### Crystals that contain mercury screened for bulk modulus

Among 9 crystals that contain mercury, one with a bulk modulus of 41.6 GPa (tolerance 2.0 GPa) is sought. Each candidate is calculated in turn at the PBE level in CP2K 2026.2.

Values of formation energy for each candidate, from earlier calculations, are listed below.

<table>
<tr><th>candidate</th><th>formation energy (eV/atom)</th></tr>
<tr><td>HgGeAsN (P3m1)</td><td>0.410</td></tr>
<tr><td>TaHg3 (Cu3Au type)</td><td>0.444</td></tr>
<tr><td>HgSnAsN (P3m1)</td><td>0.507</td></tr>
<tr><td>ZrHg3 (Cu3Au type)</td><td>-0.083</td></tr>
<tr><td>Hg4TeSeS2 (P3m1)</td><td>-0.147</td></tr>
<tr><td>Hg4Te3Se (R3m)</td><td>-0.255</td></tr>
<tr><td>ZnHgSiTe4 (I-4)</td><td>-0.196</td></tr>
<tr><td>CdHgTeS (Pmm2)</td><td>-0.427</td></tr>
<tr><td>Cd3Hg2Te5 (R3m)</td><td>-0.336</td></tr>
</table>

Earlier results show that bulk moduli of crystals that contain mercury mostly rise with their formation energies. The choice of candidates follows this.

1. Starting with ZrHg3, the result is 83.7 GPa.
2. The result exceeds the target. The next candidate has a lower formation energy: CdHgTeS (-0.427 eV/atom), which gives 42.9 GPa.

This crystal is the one sought, and the search ends.